**Finding a target band gap among crystals that contain indium**

You wanted to know which of the 12 crystals that contain indium has a band gap of 1.5 eV, within 0.1 eV. Since the band gap has to be calculated for one candidate at a time, I ran them one after another with RPBE in Quantum ESPRESSO. I should add that the structures used here had already been relaxed with PBE.

The table below lists the mean atomic mass of each candidate, which was already known.

| candidate | mean atomic mass (u) |
|---|---|
| GaInBi2O6 (P-6m2) | 69.8 |
| YSc2Al2InN6 (C2) | 36.0 |
| ZnIn2Ag (Heusler) | 100.7 |
| Ga2In2Sb3As (R3m) | 101.2 |
| InGaZnO4 (R3m) | 44.8 |
| ScAl3In2N6 (P3m1) | 36.6 |
| YScInN3 (Pmmm) | 48.5 |
| RbInBP2HO9 (P-1) | 27.9 |
| LiInBiCl (P-6m2) | 91.5 |
| AlIn2As3 (I-4m2) | 80.2 |
| In2SbAs (P-4m2) | 106.6 |
| AlInSbAs (P3m1) | 84.6 |

Earlier results for crystals that contain indium show that those with a higher mean atomic mass mostly have a smaller band gap, and I used this to guide the choice. The search began with YScInN3, at 1.1 eV. This was too low, which called for a lower mean atomic mass. I chose YSc2Al2InN6 at 36.0 u, and the result was 1.6 eV. This is therefore the crystal the search was meant to find, reached after two runs.